For W3MoO12 (P4), we seek the biaxial strain in the (001) plane that brings the mean nearest-neighbour distance to 1.8166 Å, allowing a deviation of 0.0008 Å. The values come from UPET calculations with PET-OMAD-S. Calculations are available at -2, -1, 0, +1 and +2 % and at no other settings.

A first calculation is made at 0 % and returns 1.8242 Å. The value so far is too high. Since stretching a crystal usually moves its atoms apart, the next setting is -2 %, which gives 1.8166 Å. The target of 1.8166 Å is thereby met within the tolerance, after two runs in all.